We look for the biaxial strain in the (001) plane that brings the mean nearest-neighbour distance of SrCaCu2O4 (I4/mmm) to 2.1244 Å, with a tolerance of 0.0020 Å. Each run uses PBE in VASP. Only the settings -1, -0.5, 0, +0.5 and +1 % are available for runs.

A first calculation at 0 % gives 2.1165 Å. So far the result is too low. We know that stretching a crystal usually moves its atoms apart. This tells us which side to search, and the next run uses +0.5 %, which gives 2.1251 Å. This lies within the tolerance, so the search stops.